Using PBEsol in VASP 6.6.1, we searched for the biaxial strain in the (10-10) plane that brings the strain normal to the plane of SiC (P3m1) to -0.38 %, with a tolerance of 0.08 %. Our runs are restricted to -2.4, -1.2, +1.2 and +2.4 %, which means any answer must come from among these points.

We began at -2.4 % and obtained 0.90 %.

Since a crystal that is stretched in a plane usually gets thinner across it, and the value found so far was too high, the search shifted to +1.2 %, where the result was -0.40 %.

Since this is within the tolerance, the search was complete.

An interpolation between the runs puts the setting for exactly -0.38 % at roughly +1.14 %.